Finding the pressure that gives WGeO5 (I4mm) a chosen volume per atom

Our target is a volume per atom of 16.264 Å³ for WGeO5 (I4mm), within 0.040 Å³. We vary the pressure and calculate each setting with PBE in CP2K 2026.2. The answer has to come from a fixed set of settings, because runs are possible only at 0, 1.5, 3, 4.5 and 6 GPa.

The first run, at 0 GPa, gives 16.431 Å³. The last value is too high, and pressure lowers the volume per atom. So we step to 3 GPa, where the calculation returns 16.054 Å³. We fit a straight line to the last two runs and read off about 1.3 GPa. The run at 1.5 GPa, nearest to that, gives 16.238 Å³. With this value inside the tolerance, the search is complete after three runs.